The aim is to identify, among 15 films that contain oxygen, a crystal whose electron affinity is 4.360 eV within 0.100 eV. Calculations with WC in Quantum ESPRESSO are performed on one candidate at a time. Structural relaxation preceded these calculations and was performed with PBE.

Previous calculations have established the band gap of each candidate, and these values are summarized in the table.

```
candidate,crystal structure,film,band gap (eV)
ZrO2(100),–,"9 Å, Zr at the surface",2.90
TiO2(110),I4_1/amd,5.4 Å,2.83
NaLuO2(001),I4_1/amd,10.1 Å,2.99
ZrTiO4(010),P2_12_12,10.3 Å,2.92
Zr3Ti2O10(100),–,"9 Å, Ti at the surface",1.69
AlPO4(001),P2_1,9.0 Å,3.73
Lu2SeO2(0001),–,"12 Å, Se at the surface",0.99
Zr3Sn2O10(100),–,"9 Å, Sn at the surface",0.58
Y2Si2SO6(110),–,"11 Å, S at the surface",4.12
Y2Si2SeO6(110),–,"11 Å, Se at the surface",3.84
Lu2SO2(0001),–,"12 Å, S at the surface",2.25
NaInO2(10-10),R-3m,5.7 Å,0.70
ZnCdO2(11-20),P3m1,6.9 Å,0.88
Y2Si2O7(110),–,"11 Å, O at the surface",4.22
TiSiO4(100),Cmmm,6.3 Å,3.09
```

Among films that contain oxygen, previous calculations indicate that a larger band gap generally accompanies a smaller electron affinity. The search is directed accordingly.

1. For Y2Si2SeO6(110), the first candidate, the electron affinity is found to be 2.625 eV.
2. As the result is too low, Lu2SO2(0001) is chosen next, its band gap of 2.25 eV being smaller. It produces 4.979 eV.
3. A straight line through the last two results places the target at a band gap of about 2.67 eV. Among the remaining candidates, TiO2(110) comes nearest, with 2.83 eV, and gives 4.440 eV.

Accordingly, this is the crystal sought, and no further candidates need to be examined.